### Searching crystals that contain phosphorus for a target minimum direct gap

Here the question is which of 11 crystals that contain phosphorus gives a minimum direct gap of 0.824 eV. A deviation of 0.080 eV is allowed. The minimum direct gap is calculated candidate by candidate, using HSE06 in VASP. Before these calculations, the structures were relaxed. The method for that step was PBEsol. The mean atomic mass is already available for all candidates. The table gives it.

| candidate | structure | mean atomic mass (u) |
|---|---|---|
| GaInAsP | Pmm2 | 72.61 |
| Li3P | P6_3/mmc | 12.95 |
| AlGa2In2P5 | Imm2 | 55.09 |
| ScAlP2 | P3m1 | 33.47 |
| AlBP2 | P-4m2 | 24.93 |
| AlTlAsP | P3m1 | 84.31 |
| AlTlAsP | Pmm2 | 84.31 |
| YPO4 | I4_1/amd | 30.65 |
| Al2BP3 | I-4m2 | 26.28 |
| GaTlAsP | R3m | 95.00 |
| Al3P2N | Imm2 | 26.15 |

For crystals that contain phosphorus, earlier results link two properties. When the mean atomic mass is higher, the minimum direct gap is mostly smaller. The search follows this trend. The first calculation is for Al2BP3. It gives a minimum direct gap of 1.790 eV. The result is above the target. A crystal with a higher mean atomic mass is needed. ScAlP2 has a mean atomic mass of 33.47 u, and it gives 2.698 eV. This step went the wrong way. ScAlP2 was chosen for its mean atomic mass, but the result moved away. The mean atomic mass alone does not decide. The search continues. Since the last result was too high, a candidate with a higher mean atomic mass was taken. For AlGa2In2P5 (55.09 u), 2.171 eV was obtained. The value is too high. The next crystal, GaInAsP, has a higher mean atomic mass: 72.61 u. It gives 1.157 eV. This lies above the target. A higher mean atomic mass should help. AlTlAsP (P3m1) is taken next, with a mean atomic mass of 84.31 u. The result is 0.843 eV. The search ends here. This crystal is the one sought.